# Search over share of Sn replaced by Hf for a target volume per atom in SnO2 (rutile)

Calculations with PET-OMAD-S in UPET were used to determine at which share of Sn replaced by Hf the volume per atom of SnO2 (rutile) comes to 12.31 Å³, within 0.01 Å³. Runs are available at 0, 25, 50, 75 and 100 % and at no other settings, which means the setting in question can only be one of these.

At 0 %, the first value obtained is 12.18 Å³. With the first run placed at an extreme setting and its result too low, the remaining choices all lay on one side of it. The search therefore continued with 50 %, and the result there was 12.31 Å³. The result is within the tolerance of the target, which concludes the search.